Question: at which pressure does the mean nearest-neighbour distance of Au5HCl4 (I4/mmm) reach 2.1809 Å, within 0.0010 Å? Calculations with r2SCAN+D3(BJ) in the unnamed plane-wave code answer it. Settings are limited to 0, 1.5, 3 and 4.5 GPa.

Starting at 0 GPa gives 2.1882 Å.

Pressure usually brings the atoms closer together. With the current value too high, the next setting is 1.5 GPa, which yields 2.1810 Å. This meets the target of 2.1809 Å within tolerance, and no further runs are needed.